Among 11 films that contain aluminium, which one reaches a minimum direct gap of 3.09 eV within 0.10 eV? The minimum direct gap is calculated for a single candidate at a time, using r2SCAN in the unnamed plane-wave code. For each candidate, the mean nearest-neighbour distance is available from previous calculations and is listed below.

```
candidate               crystal structure                    film  mean nearest-neighbour distance (Å)
Sc4AlInN6(010)                       C2/m                  14.0 Å                                2.114
Li3Al2GaO6(010)                      C2/m                   8.5 Å                                1.881
Al3InSb3As(11-20)                     R3m                  13.0 Å                                2.585
AlGaIn4As6(010)                        Cm                  12.6 Å                                2.523
ScAlGaN3(11-20)                      P3m1                   6.4 Å                                1.886
AlBiO3(11-20)                         R-3                   7.6 Å                                1.908
SrAlGaSe4(101)                     P4/nbm                   9.6 Å                                2.451
ScZnAlO4(11-20)                       R3m                   6.4 Å                                1.879
Al2Ga2In2Sb3As3(10-10)                  –  7 Å, Sb at the surface                                2.531
AlGaTeO6(100)                     P-42_1m                   4.6 Å                                1.800
Al3GaO6(11-20)                        R-3                   7.3 Å                                1.771
```

Among films that contain aluminium, a larger mean nearest-neighbour distance has mostly gone together with a smaller minimum direct gap in earlier results. This helps us decide which candidate to try.

Al3GaO6(11-20) goes first, with a minimum direct gap of 3.88 eV.

To bring the result down, we choose AlBiO3(11-20), whose mean nearest-neighbour distance is larger at 1.908 Å. The calculation gives 3.09 eV.

The value agrees with the target within the tolerance, and the search is complete after two runs.